**Finding a crystal with a set density among crystals of space group P-3m1**

Out of 8 crystals of space group P-3m1, we wanted the one whose density is 3.148 g/cm³, give or take 0.100 g/cm³. Each candidate was calculated in turn with SevenNet-0+D3(BJ), using SevenNet.

Before starting, we already had the mean atomic mass for all candidates, given in the following table.

```
candidate	mean atomic mass (u)
BaLi2MgP2O8	26.1
Hf3Se2S4	91.3
K3NaS2O8	23.7
Ba3ZrHf2O9	66.9
La2SeO2	77.8
BaNa2MgP2O8	28.4
K3NaTe2O8	37.4
ScIn3O6	48.5
```

Earlier results for crystals of space group P-3m1 show that those with a higher mean atomic mass mostly have a higher density. That gives a sensible way to choose which candidate to try.

1. The search begins with K3NaS2O8. Its density is 2.698 g/cm³.
2. The result is below the target. I therefore moved to a crystal with a higher mean atomic mass, namely BaNa2MgP2O8 (28.4 u), which gives 3.827 g/cm³.
3. Drawing a straight line through the last two points, the target should lie near a mean atomic mass of 25.6 u. The closest remaining candidate is BaLi2MgP2O8 at 26.1 u, which gives 3.614 g/cm³.

So the search ends here with no hit. It is worth seeing how that conclusion is reached. The results and the guiding rule together say the wanted crystal should have a mean atomic mass between 23.7 u and 26.1 u, and when I checked the candidates we had not run yet, none of them fell between those values. The closest result was K3NaS2O8's, at 2.698 g/cm³.